The question addressed here is at which share of Pt replaced by Pd the lattice parameter a of Pt2SiGe (Pmc2_1) comes to 3.6700 Å within 0.0090 Å. Calculations with PBE in CP2K 2026.2 provide the answer. Calculations are available only at the settings 0, 25, 50, 75 and 100 %.

The opening run is made at 0 % and gives 3.7031 Å. The value from the first run, made at the end of the available range, is too high. The search accordingly moves to the settings that remain on one side, beginning with 25 %, which gives 3.6748 Å. This value lies within the tolerance of the target, so the search stops here.